Finding the biaxial strain in its plane that gives MoTeSe (single layer) a chosen minimum direct gap

The task: find the biaxial strain in its plane at which MoTeSe (single layer) has a minimum direct gap of 1.71 eV, within 0.01 eV. We calculate with HSE06 in VASP 6.6.1. The calculations start from crystal structures that PBE has already relaxed. We restrict the search to 0, +0.5, +1 and +1.5 %, since these are the only settings at which a run is possible.

Our first setting is +0.5 %. It gives 1.75 eV. The value lies above the target. A single run gives no direction, so we add a second run at 0 %, which gives 1.81 eV. A straight line through the last two runs reaches the target at about +0.83 %. The nearest available setting is +1 %, which gives 1.70 eV. With this value inside the tolerance, the search is complete after three runs.